**Candidate selection for a required ionisation energy among films with (001) faces**

This memo sets out a search among 11 films with (001) faces for an ionisation energy of 5.707 eV within 0.200 eV, calculating one candidate at a time with r2SCAN in VASP 6.6.1.

For each candidate, the mean nearest-neighbour distance from previous calculations is tabulated below.

```
candidate      crystal structure    film  mean nearest-neighbour distance (Å)
Al2Ge2O7(001)               C2/c   4.6 Å                               1.6903
NaReO4(001)               I4_1/a  11.5 Å                               1.8652
NaSbO2(001)                 C2/c   6.6 Å                               2.0494
MgGeO2(001)                 Pnma  15.1 Å                               1.8945
NaBF4(001)                  Cmcm   3.4 Å                               1.5624
YCrO3(001)                  Pnma   7.8 Å                               2.0027
MgTiO3(001)                 C2/m  19.1 Å                               1.9017
PdF2(001)                 rutile   3.5 Å                               1.9263
LuVO4(001)                I4_1/a  11.0 Å                               1.8113
KNaTe(001)                  Pnma   9.2 Å                               3.1573
PtP2(001)                   Pa-3   5.7 Å                               2.2029
```

Among films with (001) faces, a larger mean nearest-neighbour distance has generally gone with a lower ionisation energy in earlier results, and the search is steered accordingly. The first calculation, for LuVO4(001), yields 7.746 eV. Since the value is too high, the search moves to a larger mean nearest-neighbour distance and takes PtP2(001) (2.2029 Å), which yields 5.591 eV. This crystal fits the target, and the search stops here.